We looked for a crystal with an effective hole mass of 1.331 mₑ, within 0.050 mₑ, among 10 crystals of four elements. Each candidate was calculated in turn with LDA in GPAW 26.7.0 with local orbitals. All structures used here had first been relaxed with PBEsol. For each candidate, the band gap was available from previous calculations, as the table shows.

<table>
<tr><th>candidate</th><th>structure</th><th>band gap (eV)</th></tr>
<tr><td>Li2AlGaTe4</td><td>I-4</td><td>1.7</td></tr>
<tr><td>Ge2SnTe2Se</td><td>P3m1</td><td>0.4</td></tr>
<tr><td>MgGaInTe4</td><td>I-4</td><td>1.1</td></tr>
<tr><td>ZnCdSeS</td><td>R3m</td><td>1.0</td></tr>
<tr><td>Si2GeSnO8</td><td>P-1</td><td>2.2</td></tr>
<tr><td>CsNaPb2I6</td><td>P4/mmm</td><td>1.2</td></tr>
<tr><td>Al2In2SeS3</td><td>Pm</td><td>1.3</td></tr>
<tr><td>SiGe2SnO8</td><td>P-1</td><td>1.5</td></tr>
<tr><td>AlInCdSe4</td><td>I-4</td><td>1.3</td></tr>
<tr><td>CsKPb2I6</td><td>P4/mmm</td><td>1.2</td></tr>
</table>

Previous results had indicated that, among crystals of four elements, a larger band gap usually meant a larger effective hole mass, and candidates were chosen with this in view.

A first calculation, for Al2In2SeS3, gave an effective hole mass of 0.520 mₑ. This was too low, so a crystal with a larger band gap was taken next: Si2GeSnO8, whose band gap was 2.2 eV. It gave 1.354 mₑ. It was thus the crystal that had been looked for, with a result matching the target of 1.331 mₑ.